Which of 10 crystals that contain nickel has a mean nearest-neighbour distance of 2.4505 Å, within 0.0200 Å, is settled here by calculating the candidates one after another with LDA in VASP 6.6.1. Listed below is the mean atomic mass of each candidate, which is already known.

```
candidate              mean atomic mass (u)
Zr2NiRuSi2 (R-3m)                      66.4
Fe2NiPt (Pmmm)                         91.4
Ni2PdPtO4 (C2/m)                       60.4
NbNiSi (half-Heusler)                  59.9
Sc2Ni2Sn (P4/mbm)                      65.2
Al4Ni3Ag (Cmmm)                        49.0
Li3Ni2SbO6 (C2/m)                      29.7
Fe3Ni2Au3 (P2/m)                      109.5
FeNi3 (Cu3Au type)                     58.0
Ni3Ru2Si10 (I4/mmm)                    43.9
```

The choice of the next candidate draws on earlier results for crystals that contain nickel: there, a higher mean atomic mass mostly accompanies a larger mean nearest-neighbour distance.

1. Starting with Ni3Ru2Si10, the calculation gives 2.3453 Å.
2. Next comes FeNi3, chosen for its higher mean atomic mass of 58.0 u because the last result was too low, and it yields 2.4389 Å.

Here the tolerance is met, and this crystal is the one that was looked for.